**Crystals that contain platinum with a given density**

The search seeks, among 11 crystals that contain platinum, one with a density of 11.314 g/cm³ to within 0.400 g/cm³, calculating each candidate in turn with PET-OMat-S in UPET. Each candidate's mean atomic mass, known in advance, is given below.

```
candidate	mean atomic mass (u)
K2PtC2 (P-3m1)	59
AlAgPtRu (P4_2/mmc)	108
Al2NiPt (Pmn2_1)	77
PtRu5 (Pmmm)	117
Au5Pt (C2/m)	197
AlPt (P3m1)	111
ZnTlPt2 (P4/mmm)	165
Al3PtRhRu (P4mm)	80
CoPtIrRuSi8 (Pmm2)	64
Ca2TiPtO6 (C2/m)	42
BaPtBi (P2_13)	180
```

Earlier results for crystals that contain platinum show that those with a higher mean atomic mass mostly have a higher density, which guides the choice of candidates.

The first candidate, AlPt, gives a density of 11.927 g/cm³. The value is too high. Al3PtRhRu is calculated next, because its mean atomic mass of 80 u is lower. The result is 9.585 g/cm³. From the last two results, a linear estimate gives a mean atomic mass of about 103 u. The closest candidate left is AlAgPtRu (108 u), which gives 11.798 g/cm³. The results so far and the search rule place the sought crystal at a mean atomic mass between 80 u and 108 u, but none of the remaining candidates falls in this range. The closest result, 11.798 g/cm³, was obtained for AlAgPtRu.